The goal is a band gap of 1.281 eV for InSb (zinc blende), within 0.050 eV. We vary the thickness of a film with (110) faces and calculate each setting with HSEsol in VASP 6.6.1. We take the structures from an earlier relaxation with PBE. Only 4.7, 9.4, 14.1 and 18.8 Å are available as settings for the runs.

At 14.1 Å, the first calculation yields 0.915 eV. The result falls short, and a single run does not tell us which way to move. A run at 9.4 Å gives 1.250 eV. That is close enough to the target of 1.281 eV, and the search ends.